Finding the strain along [100] under uniaxial stress at which Zr2Ag (I4/mmm) reaches a wanted volume per atom

At which strain along [100] under uniaxial stress does the volume per atom of Zr2Ag (I4/mmm) reach 21.53 Å³, within 0.01 Å³? We answer this with MACE-MPA-0 calculations in MACE 0.3.16. Runs can be performed at -1, 0, +1 and +2 %, but not at any intermediate setting.

We start at 0 %, which gives 21.49 Å³. So far the value is too low. We know that stretching a crystal usually gives it more volume, so the search continues with +1 % and obtains 21.53 Å³. That result meets the target of 21.53 Å³ within the tolerance, and we stop after two runs.